The question is at which biaxial strain in the (10-10) plane the mean nearest-neighbour distance of MgZn2O3 (P6_3mc) reaches 1.9735 Å. A tolerance of 0.0008 Å is allowed. Calculations with rigid-ion Morse in LAMMPS 22 Jul 2025 answer it. We can run the calculation at 0, +1, +2 and +3 %, and at no other setting.

A run at +3 % comes first. It returns 1.9794 Å. The value so far is too high. We know that stretching a crystal usually moves its atoms apart. The next setting is therefore +1 %. It gives 1.9715 Å. The results at +1 % and +3 % bracket the target. We try +2 %, which lies in between. The value is 1.9753 Å. The settings +1 % and +2 % are neighbours. The target 1.9735 Å lies between their results. Neither result is within the tolerance. The closest is +2 %, with 1.9753 Å. A straight line between the two results reaches the target at about +1.5 %.